Picking one of the crystals that contain zinc by its band gap

Goal: find, among 10 crystals that contain zinc, one with a band gap of 3.2 eV (±0.1 eV). Each candidate is calculated in turn with HSE06 in the unnamed plane-wave code. The structures were relaxed with r2SCAN beforehand. For all candidates the mean atomic mass is known already:

```
candidate   structure  mean atomic mass (u)
Zn2CdHgS4         R3m                    72
CaZn3Ga          I4mm                    61
ZnCdO2         Pmn2_1                    52
Sr3ZnO          Pm-3m                    69
MgZnO2           C2/m                    30
Zn2CuPd        P4/mmm                    75
ZnAu2GeS4       I-42m                    83
Mg3ZnSe4        P-43m                    57
Zn2HgTe3   I2_12_12_1                   119
ZrZnN2           P3m1                    46
```

Among crystals that contain zinc, those with a higher mean atomic mass have mostly had a smaller band gap in earlier results. That guides which candidate to try.

ZnCdO2 goes first and gives a band gap of 1.6 eV. Too low. A lower mean atomic mass should help, so the next candidate is MgZnO2, with a mean atomic mass of 30 u. It gives 4.1 eV. A straight line through the last two results puts the target at a mean atomic mass of about 38 u. Closest among those left is ZrZnN2 (46 u), which gives 3.2 eV. So this one matches 3.2 eV, and the search ends here.